Using PET-OMat-S in UPET, I calculate the longitudinal speed of sound of 16 crystals of space group Pmmm one by one until one comes to 8.31 km/s, within 0.10 km/s. From earlier calculations I already know the volume per atom of every candidate:

| candidate | volume per atom (Å³) |
|---|---|
| Ti2GaRh | 15.311 |
| NbV2WSi8 | 13.583 |
| MnFePdPt | 14.380 |
| TaCoAgRu | 14.642 |
| TiTaAlRu | 15.601 |
| Hf2TiTaSi4 | 16.522 |
| Al4NiCu2Ag | 13.763 |
| MnFe2Co2Ni7 | 11.087 |
| AlNiCuIr | 12.633 |
| NiIrW2 | 14.369 |
| TiCrCN | 9.513 |
| TaCoCuIr | 13.604 |
| HfV3O8 | 10.954 |
| WSi2GeO8 | 9.650 |
| TiVSi2 | 13.808 |
| NbCoSi2 | 13.377 |

In earlier results for crystals of space group Pmmm, the volume per atom and the longitudinal speed of sound mostly move in opposite directions: a larger volume per atom usually means a lower longitudinal speed of sound. I let this guide the search. I start with TaCoCuIr. The calculation gives 5.02 km/s. This is too low, so I take a crystal with a smaller volume per atom next: WSi2GeO8, whose volume per atom is 9.650 Å³. It gives 7.74 km/s. I need a higher value, so I go to a crystal with a smaller volume per atom. For TiCrCN, with 9.513 Å³, I get 8.33 km/s. This is the crystal I was looking for, so the search ends after three runs.